The aim of this part of the work was to locate the biaxial strain in the (001) plane for which the volume per atom of AlGa3P4 (P-43m) equals 21.211 Å³ within a tolerance of 0.050 Å³. The calculations were carried out with PBE in GPAW 26.7.0. Since runs are possible only at -2.4, -1.2, 0, +1.2 and +2.4 %, the answer is restricted to these values.

Starting at −2.4 %, we obtain 20.640 Å³. It is known that stretching a crystal usually gives it more volume. As the current result was too low, this pointed to 0 % as the next setting, and the run there gave 21.204 Å³. The result is thus within the tolerance, and the search concluded after two runs in total.